This section determines, by PBE calculations in the unnamed code, the biaxial strain in the (0001) plane that brings the strain normal to the plane of Na2TaNbO6 (R3) to -0.39 % within 0.08 %. Only the settings -1.5, -0.75, +0.75 and +1.5 % can be computed.

Starting at -0.75 %, the result is 0.43 %. The setting +0.75 % is chosen next, since the value so far is too high and a crystal that is stretched in a plane usually gets thinner across it. The calculation at +0.75 % gives -0.41 %. With this result the target of -0.39 % is reached within the tolerance, and the search stops.